For NiS (rock salt), the biaxial strain in the (001) plane that gives an in-plane stress of −2.152 GPa, within 0.300 GPa, is sought with revPBE calculations in SIESTA. Available settings for runs: -1, -0.5, +0.5 and +1 %, and none in between.

At +1 %, the result is 2.313 GPa. So far the result is too high, and more stretching needs more tensile stress. The search therefore moves to −0.5 %: −1.362 GPa. A linear estimate from the last two runs puts the target near −0.82 %. The closest setting, −1 %, yields −3.029 GPa. The search ends without a match. The target of −2.152 GPa falls between the results for −1 % and −0.5 %, both outside tolerance. −0.5 % comes closest with −1.362 GPa, and linear interpolation puts the target at about −0.74 %.